Calculations with PBE in SIESTA 5.4.2 were used to find at which thickness of a film with (11-20) faces the ionisation energy of BN (wurtzite) came to 6.579 eV, within 0.009 eV. Runs were possible only at 5.1, 7.7, 10.2 and 12.8 Å.

The search began at 10.2 Å, which gave 6.720 eV. The value was above the target. With only one run the direction was unknown, so a second run followed at 7.7 Å, giving 6.649 eV.

This moved toward the target without reaching it, so the search continued in the same direction to 5.1 Å, which gave 6.581 eV. Since this lay within the tolerance, the search was complete.

The following table records every run described above, in order of execution.

| thickness (Å) | ionisation energy (eV) |
|---|---|
| 10.2 | 6.720 |
| 7.7 | 6.649 |
| 5.1 | 6.581 |